## Dependence of the minimum direct gap of SiSn3O8 (P2) on strain along [100] under uniaxial stress

The aim is the strain along [100] under uniaxial stress that brings the minimum direct gap of SiSn3O8 (P2) to 1.524 eV within 0.006 eV. The calculations use PBE in CP2K 2026.2. All structures used here were relaxed beforehand with PBEsol. Calculations are available only at 0, +1, +2 and +3 %.

A first run at 0 % returns 1.551 eV. The first run sat at the edge of the available settings and exceeded the target. The search therefore moved inward to +2 %, where the result was 1.480 eV. A straight line through the two most recent points meets the target near +0.8 %. The run at +1 %, the nearest possible setting, yields 1.521 eV. The result meets the target of 1.524 eV within the tolerance, ending the search after three runs.